### Pressure needed to reach a target lattice parameter a in AlP (zinc blende)

At which pressure does the lattice parameter a of AlP (zinc blende) reach 5.4593 Å, within 0.0050 Å? This is answered here by calculations with r2SCAN+D3(BJ) in the unnamed plane-wave code. Calculations are available only at the following settings: 0, 1.5, 3 and 6 GPa.

The search starts at 3 GPa, and the value there is 5.4017 Å. The value so far is too low. Since pressure usually shortens the lattice parameters, the next setting to try is 0 GPa, which gives 5.4569 Å. This is close enough to 5.4593 Å to stop, after two runs in total.